The question here is at which share of Al replaced by Na the lattice parameter c of Al2Cu (I4/mcm) reaches 5.171 Å, within 0.010 Å, and we answer it with PET-OMat-S calculations in UPET. We're limited here, because the only settings available for a run are 0, 3.12, 6.25 and 25 %.

First we try 6.25 %. That gives 4.992 Å.

That is too low, and from a single run we can't tell which way to move, so the second run goes at 0 %. It gives 4.886 Å.

The linear estimate from the last two runs is about 16.8 %. We take 25 %, as close as we can get, which gives 5.174 Å.

This lands close enough to 5.171 Å, so we are done after three runs.